## Which of the films with (100) faces has the ionisation energy we want?

The task is to find, among 8 films with (100) faces, a crystal whose ionisation energy is 4.522 eV within 0.080 eV. I run WC in GPAW 26.7.0 for one candidate after another. The crystal structures come from an earlier relaxation with PBEsol.

From earlier calculations I already know the band gap of every candidate:

| candidate | crystal structure | film | band gap (eV) |
|---|---|---|---|
| SiGeN2O(100) | P2_1 | 9.6 Å | 2.956 |
| Ga3As2P(100) | Pmn2_1 | 7.9 Å | 1.010 |
| Hf5S2O8(100) | – | 12 Å, S at the surface | 1.380 |
| AlIn2Sb3(100) | I-4m2 | 9.1 Å | 0.735 |
| In3SbAsP(100) | Imm2 | 10.9 Å | 0.536 |
| Al2GaP3(100) | Imm2 | 7.7 Å | 1.259 |
| GaInS2(100) | Pmn2_1 | 9.4 Å | 1.277 |
| Bi2Se3(100) | Pnma | 11.7 Å | 0.921 |

Among films with (100) faces, earlier results show that a larger band gap mostly comes with a higher ionisation energy. So I use the band gap to decide which candidate to try. I begin the search with SiGeN2O(100) and obtain 6.674 eV. The result is above the target. I therefore choose Bi2Se3(100), with a smaller band gap of 0.921 eV, and get 5.278 eV. Too high. The next candidate should have a smaller band gap, so I pick In3SbAsP(100) (0.536 eV), which gives 4.579 eV. That fits 4.522 eV within the tolerance, and the search ends after three runs.